### Finding a chosen formation energy in one of the crystals that contain gallium

Goal: find among 12 crystals that contain gallium one with a formation energy of −0.494 eV/atom within 0.050 eV/atom. Candidates are calculated one after another using SevenNet-l3i5 in SevenNet 0.13.0. Each candidate's mean atomic mass is known in advance:

```
candidate    structure  mean atomic mass (u)
ZnAl2Ga2Pt         R3m                 75.64
GaNi5As         P4/mmm                 62.59
Sc2AlGa3N6        P2/m                 34.18
GaInBi2       P4_2/nmc                150.63
Ga4AgPt         P4/mmm                 96.97
LiGa2Pd        Heusler                 63.20
Ga3In3Te5Se         Pm                105.88
EuGaO3            C2/m                 53.94
LiGa2Pd          Pm-3m                 63.20
AlGa7N8          F-43m                 39.19
Ti2GaN             R3m                 44.87
Ti3GaN2       P6_3/mmc                 40.22
```

The search relies on earlier results for crystals that contain gallium. In these, the formation energy is mostly higher where the mean atomic mass is higher.

Ga4AgPt is calculated first. It gives −0.179 eV/atom.

The value is too high, so the search moves to a lower mean atomic mass. ZnAl2Ga2Pt has 75.64 u, and its result is −0.427 eV/atom.

Too high. So the next pick has a lower mean atomic mass. LiGa2Pd (Heusler), with 63.20 u, gives −0.531 eV/atom.

Target met by LiGa2Pd (Heusler): −0.531 eV/atom. Runs made: three runs.